For CuAg (P3m1), the mean nearest-neighbour distance should come to 2.576 Å, within 0.002 Å, and the task is to find the biaxial strain in the (11-20) plane that does this. Calculations are made with PET-OMAD-S in UPET. The setup allows runs at -2.25, -1.5, -0.75 and 0 %, with no settings in between or beyond these.

The first run, at 0 %, gives 2.589 Å. The value so far is too high. Since stretching a crystal usually moves its atoms apart, the next run moves to -1.5 %, which gives 2.563 Å. Linearly, the last two runs point to about -0.75 %. The run at -0.75 %, as close as the settings allow, gives 2.575 Å. The target of 2.576 Å is now met within the tolerance, so the search ends after three runs.